### Search among crystals of three elements for a set density

Search among 11 crystals of three elements for a density of 7.13 g/cm³, tolerance 0.30 g/cm³. Method: PBE in CP2K, one candidate per run.

Candidates and their known mean atomic mass:

<table>
<tr><th>candidate</th><th>structure</th><th>mean atomic mass (u)</th></tr>
<tr><td>Ba3CaCl8</td><td>Pm-3m</td><td>61</td></tr>
<tr><td>ZrVSi2</td><td>R-3m</td><td>50</td></tr>
<tr><td>IrRuSi2</td><td>Pmn2_1</td><td>87</td></tr>
<tr><td>Si2Sn3C3</td><td>P3m1</td><td>56</td></tr>
<tr><td>HfTiGe2</td><td>P2_1/m</td><td>93</td></tr>
<tr><td>LuTaO4</td><td>P-4m2</td><td>70</td></tr>
<tr><td>CrWO6</td><td>Pmma</td><td>41</td></tr>
<tr><td>CdPtPb</td><td>P-43m</td><td>172</td></tr>
<tr><td>Si2GeSn3</td><td>Imm2</td><td>81</td></tr>
<tr><td>In2Ni3Pd</td><td>I4mm</td><td>85</td></tr>
<tr><td>Ga2FeAu</td><td>P4/mmm</td><td>98</td></tr>
</table>

Guide for the choice: among crystals of three elements, a higher mean atomic mass has mostly come with a higher density in earlier results.

1. Start: In2Ni3Pd, with a density of 8.92 g/cm³.
2. Too high, so we look for a lower mean atomic mass. Ba3CaCl8 has 61 u. It gives 3.21 g/cm³.
3. Linear estimate from the last two results: mean atomic mass near 77 u. Closest remaining candidate: Si2GeSn3, at 81 u. Result: 4.65 g/cm³.

Summary after three runs: the wanted crystal should have a mean atomic mass from 81 u to 85 u. This estimate comes from the results and the search rule. No remaining candidate fits the interval. The best result was 8.92 g/cm³, for In2Ni3Pd.